Finding the pressure that gives GeBiSb3S7 (P3m1) a chosen density

The goal is to find the pressure that gives GeBiSb3S7 (P3m1) a density of 4.979 g/cm³, within 0.010 g/cm³. Calculations with rVV10 in the unnamed code are used for this. The set of possible settings is 0, 0.5, 1 and 2 GPa, and no others can be run.

At 0 GPa, the first run gives 4.861 g/cm³. So far the result is too low. Since pressure raises the density, the next setting should be 1 GPa. The run with 1 GPa gives 4.976 g/cm³. This result is within the tolerance of the target. The search ends here.